The aim was a minimum direct gap of 2.11 eV for CuAgBr2 (R3m), with a tolerance of 0.01 eV, reached by varying the strain along [0001] under uniaxial stress. All runs were done in tblite 0.8.0 at the GFN1-xTB level. Runs were available for 0, +0.75, +1.5 and +2.25 %, and only for these.

Starting at 0 %, the calculation returned 2.13 eV.

The first run used a setting at one end of the range and gave a value that was too high. The search therefore moved to the only side left and tried +0.75 %, which gave 2.11 eV. The result lay within the tolerance of the target, so no further runs were made.